Search for the thickness of a film with (001) faces that brings the minimum direct gap of MgO (rock salt) to 4.340 eV, within 0.009 eV. The values are calculated with r2SCAN in VASP. Structures: relaxed first with PBEsol, a separate method. The set of possible settings is fixed. It consists of 4.2, 8.4, 12.6 and 16.8 Å.

Start at 4.2 Å. Result: 4.012 eV. A value that is too low at an end setting leaves one direction open. The search takes that direction. 12.6 Å gives 4.323 eV.

The value moved toward the target but did not reach it. A run further on, at 16.8 Å, gives 4.346 eV. The target was 4.340 eV. This result is within the tolerance, so the search ends.